Work function as a selection criterion for films that contain oxygen

A work function of 4.4 eV, within 0.1 eV, is the target of this search among 9 films that contain oxygen. For each candidate, the work function is obtained from a separate PBE calculation in CP2K. For each candidate, the mean nearest-neighbour distance obtained in earlier calculations is shown below.

```
candidate      crystal structure                     film  mean nearest-neighbour distance (Å)
WMoO4(010)                  Cmmm                   10.5 Å                               1.9550
NbWO4(100)                     –   11 Å, O at the surface                               1.9632
ZrHfS2O2(001)                  –    7 Å, S at the surface                               2.1717
Ir5S2O8(100)                   –   11 Å, S at the surface                               2.0054
NbRuO2(110)                    –   8 Å, Ru at the surface                               2.0253
GeO2(001)               I4_1/amd                   11.4 Å                               1.9105
SrCdFeO4(001)                  –  12 Å, Cd at the surface                               2.0813
HfWO4(010)                  Cmmm                    3.5 Å                               1.9911
HfTaO4(11-20)               R-3m                    5.3 Å                               2.0625
```

The choice of candidates is guided by earlier results for films that contain oxygen, in which a larger mean nearest-neighbour distance mostly goes with a smaller work function.

The search starts with GeO2(001), which gives 6.9 eV.

A larger mean nearest-neighbour distance is sought in the next candidate because the last result lies above the target. This leads to SrCdFeO4(001), with 2.0813 Å, which gives 4.4 eV.

This is within the tolerance around the target of 4.4 eV, so this crystal is the one sought. The search is ended after two runs.